Using PET-OMat-S in UPET, we search for the pressure at which the volume per atom of Hf5MoC4 (P-3m1) comes to 14.8 Å³, allowing a deviation of 0.1 Å³. Our calculations admit no settings other than 0, 2, 4, 6 and 8 GPa.

The search opens with a run at 8 GPa. It yields 14.1 Å³. The value so far is too low. Since pressure lowers the volume per atom, the next run moves to 4 GPa, which gives 14.4 Å³. A straight line through the last two runs reaches the target at about −1.3 GPa. The nearest available setting is 0 GPa, and it gives 14.8 Å³. This meets the target 14.8 Å³ within the tolerance and ends the search after three runs.